**Tuning the formation energy of In2AsP (Cm) by share of In replaced by Ga**

The search concerns In2AsP (Cm) and asks which share of In replaced by Ga brings its formation energy to -0.2033 eV/atom, within 0.0030 eV/atom. The answer is obtained from PET-OMAD-S calculations in UPET 0.3.1. Calculations are available only at 0, 16.7, 66.7, 83.3 and 100 %.

The first run, at 100 %, gives -0.3459 eV/atom. A value that is too low at the very edge of the range leaves only one direction open. Accordingly, 66.7 % is tried next, with a result of -0.2812 eV/atom. On a linear estimate from the last two points, the target would be met at about 27 %. A run at 16.7 %, the nearest setting available, gives -0.2095 eV/atom. The last step moved the value in the right direction but not far enough. The next run is at 0 %, further along, and gives -0.1936 eV/atom. The search ends without a setting that satisfies the tolerance. Settings 0 % and 16.7 % are neighbours, and the target of -0.2033 eV/atom lies between their results. Of these, 16.7 % comes closest, at -0.2095 eV/atom. Interpolating linearly, the target would be reached near 10 %.

The table below summarises every run described above, in the sequence in which it was performed.

| share replaced (%) | formation energy (eV/atom) |
|---|---|
| 100 | -0.3459 |
| 66.7 | -0.2812 |
| 16.7 | -0.2095 |
| 0 | -0.1936 |